We search 13 crystals that contain boron for a crystal with an effective hole mass of 1.3 mₑ, accepting deviations up to 0.1 mₑ. Each candidate is calculated separately with rev-vdW-DF2 in Quantum ESPRESSO.

For each candidate, the minimum direct gap is already known from previous calculations, as the table shows.

| candidate | structure | minimum direct gap (eV) |
|---|---|---|
| B5SbN6 | Cm | 3.188 |
| Al2B2AsN3 | P-6m2 | 0.648 |
| Al2B4P3N3 | Amm2 | 1.303 |
| Al2GaBN4 | P3m1 | 1.557 |
| GaBAsN | Amm2 | 1.447 |
| InB2N3 | P6_3/mcm | 2.309 |
| AlB5N6 | Cm | 2.871 |
| BSbN2 | P-3m1 | 2.261 |
| AlGaB2N4 | P-6m2 | 1.829 |
| InBAsN | Amm2 | 0.746 |
| AlBAs2 | Pmm2 | 0.767 |
| BN | R3m | 4.711 |
| AlB3PN3 | P-6m2 | 0.376 |

For crystals that contain boron, earlier results indicate that a larger minimum direct gap mostly comes with a larger effective hole mass, so the next candidate is picked accordingly.

The first candidate is Al2B4P3N3, for which the effective hole mass comes out as 0.6 mₑ. This is too low, so the next candidate should have a larger minimum direct gap. We choose AlB5N6, whose minimum direct gap is 2.871 eV, and obtain 1.0 mₑ. Because the last result is too low, we move to B5SbN6, whose minimum direct gap of 3.188 eV is larger. The calculation yields 1.3 mₑ. This crystal thus meets the target within the tolerance, which concludes the search after three runs.